The question is at which pressure the mean nearest-neighbour distance of LaInSb (I4_1md) reaches 3.0096 Å, within 0.0020 Å. I answered it with calculations using r2SCAN in the unnamed code. Settings other than 0, 0.5, 1, 1.5 and 2 GPa could not be run, so only those values are covered.

I began at 1 GPa and got 3.0268 Å. So far the result is too high, and pressure usually brings the atoms closer together. That points to 2 GPa, and running it gave 3.0086 Å. That matches 3.0096 Å within tolerance, so the search is done.